Tuning the static permittivity of Li2PtH6 (Fm-3m) by varying the biaxial strain in the (001) plane

At which biaxial strain in the (001) plane does the static permittivity of Li2PtH6 (Fm-3m) come to 12.13, within 0.09? This is found out here by a series of calculations with PBEsol, carried out in the unnamed code. The choice of settings is limited, since a run can be set up only at 0, +1.2, +2.4 and +3.6 %.

At 0 %, the first run gives 11.08. The first run was made at an end of the range, and the value obtained was too low. Only the settings on one side therefore remain, so +1.2 % is tried next. It gives 11.54.

By a linear estimate through the last two points, about +2.7 % would be needed. The run is therefore made at +2.4 %, the nearest available setting, and gives 12.13. The difference from the target, 12.13, is now within the tolerance, so the search can be ended.

For reference, every run made so far is given below, in order.

```
strain (%)  static relative permittivity
0                                  11.08
1.2                                11.54
2.4                                12.13
```